Of 8 films that contain titanium, I want the one whose density of states near the Fermi level is 0.43 states/eV per atom, within 0.01 states/eV per atom. Calculations with r2SCAN+rVV10 in the unnamed plane-wave code are done for one candidate at a time.

The mean nearest-neighbour distance of each candidate is known from earlier calculations and is listed below.

```
candidate	crystal structure	film	mean nearest-neighbour distance (Å)
Ti2CoNi2Si4(11-20)	P3m1	3.8 Å	2.261
ZrTi5N6(100)	C2/m	19.2 Å	2.093
Ti2BC(100)	P2_1/m	8.7 Å	2.010
TiSi(010)	Cmmm	12.6 Å	2.635
ZrHfTiN3(010)	Imm2	6.7 Å	2.152
Hf2TiC3(110)	I4/mmm	9.1 Å	2.197
HfTiSi2Ge2(110)	F222	10.7 Å	2.554
Ti3Al2Mo(10-10)	P-3m1	11.6 Å	2.668
```

For films that contain titanium, earlier results suggest that a larger mean nearest-neighbour distance mostly goes with a higher density of states near the Fermi level, and the choice of candidates follows this.

The calculation for Ti2CoNi2Si4(11-20), the first candidate, gives 0.69 states/eV per atom.

Since the value is too high, a smaller mean nearest-neighbour distance is needed. Ti2BC(100) has 2.010 Å and gives 0.33 states/eV per atom.

The last two results, on a straight line, call for a mean nearest-neighbour distance near 2.080 Å. ZrTi5N6(100) comes closest with 2.093 Å and gives 0.43 states/eV per atom.

With this, the crystal that meets the target of 0.43 states/eV per atom is found, and the search ends.